This entry searches 10 films with (11-20) faces that contain phosphorus for one with a work function of 4.966 eV, within 0.090 eV. Each candidate is calculated in turn with PBEsol in VASP 6.6.1.

The table below lists the mean nearest-neighbour distance of each candidate, taken from earlier calculations.

```
candidate,crystal structure,film,mean nearest-neighbour distance (Å)
CdGeAsP(11-20),R3m,6.2 Å,2.36
CdGeP2(11-20),R3m,6.0 Å,2.33
AlP(11-20),NiAs type,5.4 Å,2.39
Ni2AsP(11-20),P-6m2,7.0 Å,2.23
LuScPCl(11-20),R3m,3.8 Å,2.52
InSb2P3(11-20),P-6m2,4.6 Å,2.57
HgP2(11-20),P6_3/mmc,6.6 Å,2.37
EuZn2AsP(11-20),P3m1,8.2 Å,2.50
LuYPCl(11-20),R3m,3.9 Å,2.59
Cs2TiPCl(11-20),P-6m2,8.5 Å,2.98
```

The choice here is guided by earlier results for films with (11-20) faces that contain phosphorus, where a larger mean nearest-neighbour distance has mostly come with a smaller work function.

The search starts with Ni2AsP(11-20), which gives 5.106 eV. That is above the target. Next comes CdGeP2(11-20), with a larger mean nearest-neighbour distance of 2.33 Å, and it gives 5.211 eV. With CdGeP2(11-20), the result went the wrong way. The mean nearest-neighbour distance alone does not decide the outcome, and the search carries on. To bring the value down, a crystal with a larger mean nearest-neighbour distance is needed. HgP2(11-20), with a mean nearest-neighbour distance of 2.37 Å, gives 4.944 eV. That is close enough to 4.966 eV, which makes this the crystal the search was after.